Selection of crystals of space group P31m by density

The aim is to identify, among 11 crystals of space group P31m, a crystal with a density within 0.08 g/cm³ of 5.04 g/cm³. The density is obtained with Stillinger-Weber in LAMMPS 22 Jul 2025 for a single candidate at a time.

As a guide, the table below gives the mean atomic mass, which is known for every candidate:

```
candidate      mean atomic mass (u)
Zn3Hg3TeSe5                   110.0
Hg3SeS2                       124.1
Zn3Hg3TeSe3S2                 102.2
Cd6Te3Se2S                    103.9
Cd6SeS5                        76.1
Cd3SeS2                        80.1
Zn6Te3Se2S                     80.4
Zn5CdTe3Se3                    88.3
Cd5HgSe6                      103.0
Zn6TeS5                        56.7
Zn6Te3SeS2                     76.5
```

Earlier results for crystals of space group P31m show that those with a higher mean atomic mass mostly have a higher density. This guides the choice of candidates.

The search begins with Zn6Te3SeS2. Its density is calculated to be 5.14 g/cm³. Being too high, this result points to a crystal with a lower mean atomic mass. The choice falls on Cd6SeS5 (76.1 u), which yields 5.00 g/cm³. The search thus ends with this crystal, whose value matches the target of 5.04 g/cm³ within the tolerance.